## Target longitudinal speed of sound across crystals that contain bismuth

One at a time, 13 crystals that contain bismuth are calculated with MACE-MPA-0+D3(BJ) in MACE 0.3.16 until one reaches a longitudinal speed of sound of 3.06 km/s, within 0.08 km/s.

The candidates and their known mean atomic masses:

| candidate | structure | mean atomic mass (u) |
|---|---|---|
| BiAsTe2 | P3m1 | 134.8 |
| La2TiBiO6 | R3 | 63.1 |
| KBiS2 | R-3m | 78.0 |
| Al3BiAs2 | Imm2 | 73.3 |
| CuSiBiS | R3m | 83.2 |
| Bi5Sb3Se12 | Pm | 117.9 |
| K2BiSbO4 | C2 | 59.1 |
| Cd2Bi2BrClO4 | Pm | 82.2 |
| NaBiO3 | R3c | 56.0 |
| TaPb2BiO6 | C2/m | 90.0 |
| GaBiO3 | cubic perovskite | 65.3 |
| AlInBi2 | F-43m | 139.9 |
| Bi5SbTe4S5 | Cm | 122.5 |

Among crystals that contain bismuth, earlier results link a higher mean atomic mass to a lower longitudinal speed of sound in most cases. The search uses this. The first run, on GaBiO3, yields 5.73 km/s. This is too high, so the next candidate has a higher mean atomic mass: BiAsTe2, at 134.8 u. It gives 3.00 km/s. The target is met by BiAsTe2, at 3.00 km/s, after two runs.